Selecting the biaxial strain in the (110) plane for a given density in Rh (fcc)

This section seeks the biaxial strain in the (110) plane for which Rh (fcc) attains a density of 13.114 g/cm³, allowing a deviation of 0.040 g/cm³. The density is calculated with AM05 using VASP. Runs were possible at -2, -1, 0, +1 and +2 % only, and the discussion below is confined to these settings.

A first run is made at 0 %, yielding 12.744 g/cm³.
At −2 %, the calculation gives 13.098 g/cm³. This setting was selected because the preceding value was too low and because stretching a crystal usually lowers its density.
With this result, the target of 13.114 g/cm³ is met within the tolerance, and the search concludes after two runs.